**Finding a target band gap among crystals of three elements**

We have 10 crystals of three elements. We want one whose band gap is 4.44 eV, give or take 0.20 eV. The band gap comes from PBEsol calculations in GPAW 26.7.0, one crystal after another.

Each candidate's formation energy has been calculated before. The values are listed below.

| candidate | structure | formation energy (eV/atom) |
|---|---|---|
| ZrWN | P3m1 | -0.780 |
| ZnAlIn | P4mm | 0.135 |
| Ti2MoSi6 | C222 | -0.647 |
| Mg3Zr2O7 | Cmc2_1 | -3.044 |
| Hf2N2O | P-3m1 | -2.141 |
| SrCdF4 | R-3m | -3.027 |
| CaNi2Ge2 | I4/mmm | -0.583 |
| ZnCdSe2 | Cm | -0.599 |
| Mg8Te7Se | Pmm2 | -0.862 |
| Ti2P4S | P-6m2 | -0.117 |

In crystals of three elements, formation energy and band gap mostly move in opposite directions: a higher formation energy goes with a smaller band gap. Earlier results show this, and we use it here.

The first candidate is SrCdF4. Its band gap comes out at 4.08 eV. Below the target. Next candidate: Mg3Zr2O7, with a lower formation energy of -3.044 eV/atom. Result: 4.38 eV. This crystal meets the target of 4.44 eV. The search ends after two runs.